## Choice of a crystal with a prescribed work function from films that contain hafnium

Which of 12 films that contain hafnium comes to a work function of 3.718 eV, within 0.050 eV? Calculations with PBEsol in Quantum ESPRESSO, made one candidate at a time, answer this.

The table below lists the mean nearest-neighbour distance of each candidate, taken from earlier calculations.

```json
[
  {"candidate": "HfTiN(100)", "crystal structure": "Cmmm", "film": "13.9 Å", "mean nearest-neighbour distance (Å)": 2.109},
  {"candidate": "HfTi2(100)", "crystal structure": "C2/m", "film": "7.3 Å", "mean nearest-neighbour distance (Å)": 2.783},
  {"candidate": "HfCoW(110)", "crystal structure": "Fmmm", "film": "4.3 Å", "mean nearest-neighbour distance (Å)": 2.421},
  {"candidate": "Hf2Ge(101)", "crystal structure": "I4/mcm", "film": "4.1 Å", "mean nearest-neighbour distance (Å)": 2.765},
  {"candidate": "HfTiSi4(001)", "crystal structure": "P2/c", "film": "12.1 Å", "mean nearest-neighbour distance (Å)": 2.524},
  {"candidate": "Hf2Au(001)", "crystal structure": "I4/mmm", "film": "5.8 Å", "mean nearest-neighbour distance (Å)": 2.892},
  {"candidate": "Sc3HfIn2(10-10)", "crystal structure": "–", "film": "9 Å, Hf at the surface", "mean nearest-neighbour distance (Å)": 2.910},
  {"candidate": "HfNb2CN2(001)", "crystal structure": "Immm", "film": "9.4 Å", "mean nearest-neighbour distance (Å)": 2.141},
  {"candidate": "HfTi4N5(001)", "crystal structure": "Immm", "film": "15.1 Å", "mean nearest-neighbour distance (Å)": 2.065},
  {"candidate": "HfTiSi2Ge2(100)", "crystal structure": "C2", "film": "4.3 Å", "mean nearest-neighbour distance (Å)": 2.536},
  {"candidate": "HfTiSi2(010)", "crystal structure": "Pmc2_1", "film": "15.3 Å", "mean nearest-neighbour distance (Å)": 2.501},
  {"candidate": "Zr2HfNbN4(11-20)", "crystal structure": "P-6m2", "film": "4.6 Å", "mean nearest-neighbour distance (Å)": 2.065}
]
```

The choice was guided by earlier results for films that contain hafnium, in which a larger mean nearest-neighbour distance mostly came with a larger work function.

A first calculation for HfTiSi4(001) gave 4.727 eV. The value was too high. Zr2HfNbN4(11-20) has a smaller mean nearest-neighbour distance (2.065 Å) and gave 3.704 eV. This crystal is the one that was sought, and the search ended after two runs.